## Which of the crystals of space group C2 has the wanted minimum direct gap

Here the target is a minimum direct gap of 0.43 eV, within 0.10 eV. There are 10 crystals of space group C2 to choose from. We work through them one at a time with PBE in VASP.

From earlier calculations we have the volume per atom of all candidates. The table lists them.

```
candidate     volume per atom (Å³)
YSc3Al2N6                    11.34
InB3O6                       12.47
RbTlBi2O4                    23.18
SiGe3S8                      24.61
Al3As2PO12                   14.31
HgCdSe2                      26.97
LuYTa2O8                     12.26
B3BiO6                       12.39
Al2In2SbAs2P                 27.05
BiSbTe3                      35.85
```

Earlier results for crystals of space group C2 show a pattern. Those with a larger volume per atom mostly have a smaller minimum direct gap. This guides our choice. B3BiO6 comes first. Its minimum direct gap is 4.25 eV. Too high. The next candidate should have a larger volume per atom. We take BiSbTe3 (35.85 Å³), which gives 0.47 eV. So this crystal is the one sought. We stop here.